**Pressure required for a target band gap in NaLiAs2F12 (R-3m)**

A target band gap of 7.45 eV, with a tolerance of 0.02 eV, is set for NaLiAs2F12 (R-3m). The required pressure is located by calculations with HSE06@PBE in GPAW 26.7.0. The geometries used here were obtained from an earlier relaxation with PBE. No settings other than 0, 1.5, 3, 4.5 and 6 GPa can be used for runs.

The first run, at 1.5 GPa, gives 7.34 eV.

This is too low, and one run does not show which way to go, so a second run is made at 0 GPa. It gives 7.26 eV.

The last two runs, joined by a straight line, point to about 3.6 GPa. The nearest setting that can be used is 3 GPa, where 7.44 eV is found.

With this, 7.45 eV is reached within the tolerance, and no further setting is tried.